The task is to find, among 9 crystals of three elements, one with a minimum direct gap of 1.49 eV, within 0.10 eV. Candidates are calculated one after another with LDA in CP2K 2026.2. All calculations start from structures previously relaxed with PBEsol. For all candidates, the mean atomic mass is known in advance:

| candidate | mean atomic mass (u) |
|---|---|
| CoAgO2 (R-3m) | 50 |
| KTlCl2 (P-3m1) | 79 |
| Ga2AsP (C2/m) | 61 |
| LaAlO3 (R-3c) | 43 |
| Si2N2O (Cmc2_1) | 20 |
| YGaN2 (I4_1/amd) | 47 |
| Na3CuO3 (P4_2/mnm) | 26 |
| MgSnO3 (R-3) | 38 |
| Al5InSb6 (Pm) | 82 |

The choice is guided by earlier results for crystals of three elements, in which a higher mean atomic mass mostly goes with a smaller minimum direct gap. CoAgO2 is the first candidate. Its result is 0.38 eV. Since the result is below the target, the next candidate should have a lower mean atomic mass. We choose MgSnO3 (38 u), which gives 2.73 eV. From a straight line through the two most recent results, the target corresponds to a mean atomic mass of about 44 u. The closest remaining crystal is LaAlO3 (43 u), with a result of 3.92 eV. Contrary to the rule of thumb, LaAlO3 takes us away from the target. More than the mean atomic mass is at play, so the search continues. Since the result is above the target, the next candidate should have a higher mean atomic mass. We choose YGaN2 (47 u), which gives 1.55 eV. This crystal meets the target within the tolerance, and no further candidates need to be checked.